# Screening crystals of space group Pmmm that contain platinum for a particular net spin moment per atom

The task is to find, among 11 crystals of space group Pmmm that contain platinum, one whose net spin moment per atom equals 1.183 μB to within 0.020 μB. Candidates are calculated one after another with PBE, using SIESTA. Previous calculations have established the density of states near the Fermi level of all the candidates, which are summarised in the table below.

```
candidate,DOS within 0.2 eV of the Fermi level (states/eV per atom)
Mn2Ni4PdPt,0.9
LiFeNiPt,0.7
FeCoNiPt,0.7
CoNiPdPt,1.5
Fe2Ni4PdPt,0.7
Co2NiPt,1.1
Co2Ni4PdPt,1.5
MnNiPtRu,1.2
Fe2NiPt,0.6
MnCoNi5Pt,1.2
Co2PdPt,1.2
```

Previous results for crystals of space group Pmmm that contain platinum reveal that the density of states near the Fermi level and the net spin moment per atom tend to move in opposite directions, those with a higher density of states near the Fermi level mostly having a smaller net spin moment per atom. This helps to narrow the search.

Calculated first, CoNiPdPt has a net spin moment per atom of 0.879 μB. Too low, then. Moving to a lower density of states near the Fermi level leads to Co2NiPt (1.1 states/eV per atom), for which the calculation returns 1.181 μB. This crystal fulfils the requirement, and no further candidates need to be examined.